**Volume per atom of SnS2 (Fd-3m) as a function of strain along [001] under uniaxial stress**

We look for the strain along [001] under uniaxial stress that brings the volume per atom of SnS2 (Fd-3m) to 23.37 Å³ (tolerance 0.02 Å³), calculating with r2SCAN in the unnamed plane-wave code. Settings available for runs: -3.6, -2.4, -1.2 and 0 %. Intermediate values are not covered.

We start at 0 % and obtain 23.68 Å³. The value so far is too high. Since stretching a crystal usually gives it more volume, the next setting is -1.2 %, which gives 23.57 Å³. A linear estimate from the last two points puts the target near -3.4 %. We run at -3.6 %, the closest setting, and get 23.38 Å³. This matches the target of 23.37 Å³ within tolerance. The search stops after three runs.